## Adjustment of strain along [111] under uniaxial stress to reach a prescribed Drude plasma energy for TiN (rock salt)

The strain along [111] under uniaxial stress at which the Drude plasma energy of TiN (rock salt) reaches 7.925 eV within 0.008 eV is sought. It is determined by r2SCAN calculations with the unnamed code. The settings available for runs are limited to -2, -1, 0, +1 and +2 %.

The calculation at 0 % yields 7.860 eV. Too low. A second run at -1 % is needed to establish the direction and gives 7.905 eV.

The last step went the right way but not far enough, so -2 % is tried next. It gives 7.926 eV. The target of 7.925 eV is thus met within the tolerance, and the search is concluded after three runs.

A complete list of the runs, in chronological order, is given below.

```
strain (%)  Drude plasma energy (eV)
0                              7.860
-1                             7.905
-2                             7.926
```